The question here is which of 15 crystals that contain rhenium has a Young's modulus of 42.32 GPa, within 10.00 GPa. We calculate the Young's modulus one candidate at a time with PET-MAD-S 1.6 in UPET.

We start from what earlier calculations tell us about the formation energy of each candidate:

| candidate | structure | formation energy (eV/atom) |
|---|---|---|
| ReW3 | P2/m | 0.03 |
| NbRe3Te4S4 | R3m | -0.59 |
| ZrHfRe4 | P6_3mc | -0.42 |
| AlRe2B2 | Cmmm | -0.31 |
| Re3WTe4S4 | R3m | -0.49 |
| ReWS6 | P4/mmm | 0.02 |
| CsReN2F2 | C2/c | -1.25 |
| HfVRe | Imma | -0.41 |
| HfReTe2S2 | Imm2 | -0.81 |
| RbReN2F2 | C2/c | -1.28 |
| ReGe2 | C2/m | 0.03 |
| TaRe3Te4S4 | R3m | -0.58 |
| Zr2NbV2Re | C2/m | -0.19 |
| Zr3HfRe8 | P3m1 | -0.42 |
| ReGe2 | I4/mmm | 0.29 |

Earlier results give a useful rule for crystals that contain rhenium: where the formation energy is higher, the Young's modulus is mostly higher as well. We let this guide the choice.

Our first choice is HfVRe, and we get 164.64 GPa. The result exceeds the target. The next choice, HfReTe2S2, has a lower formation energy of -0.81 eV/atom and gives 42.60 GPa. This is the crystal we were looking for, so the search ends here.